Question: which pressure gives Li3SnC2 (Imm2) a density of 2.78 g/cm³, within 0.03 g/cm³? It is answered by runs with PBE in GPAW. The setting must be one of 0, 2, 4 and 8 GPa, as no other runs are possible.

A first calculation at 0 GPa yields 2.60 g/cm³. Known from physics: pressure raises the density. With the current value too low, the search moves to 2 GPa and obtains 2.80 g/cm³. The search therefore ends here, after two runs, with a result close enough to 2.78 g/cm³.